The aim was to find the strain along [100] under uniaxial stress at which the mean nearest-neighbour distance of SiGeO4 (Cmmm) came to 1.8445 Å, within 0.0020 Å. The runs used rigid-ion Morse in LAMMPS 22 Jul 2025. Only a fixed set of settings was available for the simulations: -2, -1, 0, +1 and +2 %.

Starting at 0 %, the calculation returned 1.8346 Å. With the current value too low, the search drew on a basic fact: stretching a crystal usually moves its atoms apart. Following it, the next run was made at +2 % and gave 1.8501 Å.

Fitting a straight line to the last two runs gave an estimate of about +1.3 %. The closest available setting was +1 %, and it yielded 1.8445 Å. The value was within the tolerance of the target, which ended the search after three runs.